### Biaxial strain in the (0001) plane as a control on the mean nearest-neighbour distance of ScTaMn4 (P-6m2)

At which biaxial strain in the (0001) plane does the mean nearest-neighbour distance of ScTaMn4 (P-6m2) come to 2.5299 Å, within 0.0020 Å? Calculations with PET-OMat-S in UPET are used to answer this. Runs are possible at 0, +0.8, +1.6 and +2.4 % only, so the answer has to be one of these settings.

The first run, at +0.8 %, gives 2.5333 Å. The value so far is too high. Since stretching a crystal usually moves its atoms apart, the next setting is 0 %, which gives 2.5250 Å. None of the settings meets the tolerance. The results for 0 % and +0.8 %, which are neighbours, lie on either side of 2.5299 Å. Closest is +0.8 % with 2.5333 Å, and linear interpolation between the two places the target near +0.47 %.